Our goal here: a film height of 3.109 Å for SiSnSe3S (single layer), within 0.005 Å, by choosing the right biaxial strain in its plane. All runs are done with r2SCAN in GPAW. Calculations are limited to this set: -1.2, 0, +1.2 and +2.4 %.

Our starting point is +1.2 %, with a result of 3.049 Å.

We are below the target and do not yet know which way to go, so we also run at 0 %. That gives 3.079 Å.

The linear estimate from the last two runs is about -1.2 %. At -1.2 %, the nearest available setting, we get 3.109 Å.

That is close enough to 3.109 Å, and the search ends after three runs.

To keep track of what was done, the runs are summarised here in the order they were made.

| strain (%) | height (Å) |
|---|---|
| 1.2 | 3.049 |
| 0 | 3.079 |
| -1.2 | 3.109 |